# Adjusting strain along [001] under uniaxial stress to reach a target effective electron mass for Ta2O5 (Pmmn)

This section determines the strain along [001] under uniaxial stress for which the effective electron mass of Ta2O5 (Pmmn) is 0.409 mₑ within 0.005 mₑ. All runs use PBEsol in VASP. Runs are available at -3, -1.5, 0, +1.5 and +3 % and at no intermediate or further settings.

The first run, at +1.5 %, gives 0.471 mₑ.

The value is above the target, and the direction of change is not yet known, so a second run is done at 0 %, giving 0.410 mₑ. This meets the target within the tolerance. The search stops here, with two runs made in total.